Setting the density of HfMoN2 (Imm2) by strain along [100] under uniaxial stress

For HfMoN2 (Imm2), I searched for the strain along [100] under uniaxial stress that gives a density of 11.45 g/cm³, within 0.01 g/cm³. The runs used PBE in Quantum ESPRESSO 7.5. Any run would have to use one of -1.5, -1, -0.5 and 0 %.

At 0 %, the first result is 11.38 g/cm³. The current value is too low. The relevant fact here is that stretching a crystal usually lowers its density. Following it, the next setting is -0.5 %. That run gives 11.41 g/cm³. Drawing a straight line through the last two points puts the target near -1.17 %. The nearest setting I can use is -1 %. It gives 11.45 g/cm³. That is within the tolerance, so the search stops here.